### Pressure as a control on the lattice parameter c of Si7Ge8Sn (P-4m2)

We ask at which pressure the lattice parameter c of Si7Ge8Sn (P-4m2) reaches 21.917 Å, within 0.020 Å, and answer this with PBEsol calculations in VASP 6.6.1. No settings other than 0, 2, 4 and 6 GPa were considered in the runs.

The search opens with a run at 0 GPa, which gives 22.418 Å. The current value is too high, and the physics offers a clear guide here: pressure usually shortens the lattice parameters. Following this, the search turns to 2 GPa, where the value is 22.236 Å. Fitting a straight line to the last two results gives an estimate of about 5.5 GPa. The nearest available choice is 6 GPa, where the calculation returns 21.919 Å. With the result now inside the tolerance, the search ends. It required three runs in all.